Adjusting the biaxial strain in the (001) plane to give LaScO3 (Pnma) a chosen strain normal to the plane

For LaScO3 (Pnma), the task is to find the biaxial strain in the (001) plane at which the strain normal to the plane comes to 0.82 %, give or take 0.20 %. The runs were done with PET-OMat-S in UPET. Keep in mind that we can only run the calculations at -2, -1, +1 and +2 %, so the answer has to be one of those settings.

A first run at -2 % gives 1.56 %.
The current result is too high, and a crystal that is stretched in a plane usually gets thinner across it. Putting those two together, the next setting to try was +1 %. It gave -0.77 %.
A straight line through the last two runs reaches the target at about -1.0 %. The nearest setting available is -1 %, which gives 0.79 %.
That is within the tolerance, so the search stops here.